The aim of this series of runs is to find the share of Cl replaced by Br at which the lattice parameter b of MgCl2 (single layer) reaches 6.56 Å, within 0.02 Å. Each run is an r2SCAN calculation in VASP. Calculations in this data set can be run only at 0, 25, 75 and 100 %, and no intermediate settings are available.

The search begins at 0 %, where the result is 6.23 Å.
The search began at one end of the settings, where the result turned out too low. Only one direction was left open after that, and the following run, at 75 %, gave 6.46 Å.
The previous step was in the right direction but too small. A run further on, at 100 %, returns 6.57 Å.
The result falls within the tolerance around the target 6.56 Å, which ended the search after three runs.